To find which of 10 films with (10-10) faces that contain sulfur reaches an ionisation energy of 5.782 eV (within 0.050 eV), candidates were run one by one with r2SCAN in GPAW 26.7.0. From earlier calculations, the band gap of each candidate is:

| candidate | crystal structure | film | band gap (eV) |
|---|---|---|---|
| ZnPbSeS(10-10) | P6_3mc | 3.4 Å | 1.75 |
| HgS(10-10) | wurtzite | 7.2 Å | 0.95 |
| CdPbSeS(10-10) | P6_3mc | 7.1 Å | 1.95 |
| BeS(10-10) | wurtzite | 11.8 Å | 3.96 |
| MgS(10-10) | wurtzite | 10.5 Å | 3.85 |
| Mg3Se2S(10-10) | P-3m1 | 13.1 Å | 1.26 |
| Cd2SeS(10-10) | P6_3mc | 3.7 Å | 2.04 |
| CdS(10-10) | wurtzite | 3.6 Å | 2.36 |
| Zr2HfS6(10-10) | P-3m1 | 8.1 Å | 1.57 |
| ZnS(10-10) | wurtzite | 6.6 Å | 2.89 |

As earlier results for films with (10-10) faces that contain sulfur show, a larger band gap usually means a higher ionisation energy. Candidates are chosen with this in mind.

1. The first candidate is Mg3Se2S(10-10), and its ionisation energy comes out as 4.630 eV.
2. Next, ZnS(10-10), picked for its larger band gap of 2.89 eV because the last value was too low. It returns 6.207 eV.
3. On a linear estimate, the target corresponds to a band gap of about 2.45 eV. Running CdS(10-10), the closest remaining candidate at 2.36 eV, gives 5.952 eV.
4. From the last two results, a linear estimate calls for a band gap of roughly 2.01 eV. Next is Cd2SeS(10-10), with 2.04 eV, returning 5.816 eV.

That matches the target of 5.782 eV, and the search ends after four runs.